Which of 9 crystals that contain fluorine has a mean nearest-neighbour distance of 2.467 Å, within 0.030 Å? The mean nearest-neighbour distance is calculated one candidate at a time with PBE+D3 in SIESTA. Known values of the mean atomic mass for all candidates:

| candidate | structure | mean atomic mass (u) |
|---|---|---|
| Ba3CdF8 | Pm-3m | 56 |
| BaBrF | P4/nmm | 79 |
| Ca3CdF8 | Pm-3m | 32 |
| NaMgF3 | Pnma | 21 |
| LiF | rock salt | 13 |
| CsNaF2 | P4/mmm | 48 |
| Sr2CaF6 | Immm | 37 |
| Mg3CdF8 | Pm-3m | 28 |
| Sr3CdF8 | Pm-3m | 44 |

Earlier data on crystals that contain fluorine show a trend. A higher mean atomic mass mostly comes with a larger mean nearest-neighbour distance. First candidate: NaMgF3. Result: 2.077 Å. This is too low. A crystal with a higher mean atomic mass is next: CsNaF2, with 48 u. It gives 2.800 Å. From a straight line through the last two points, the target lies near a mean atomic mass of 36 u. We take Sr2CaF6, at 37 u, and get 2.419 Å. The value is below the target, so we pick a higher mean atomic mass. Sr3CdF8 has 44 u and gives 2.448 Å. This crystal matches the target. No further candidates are needed.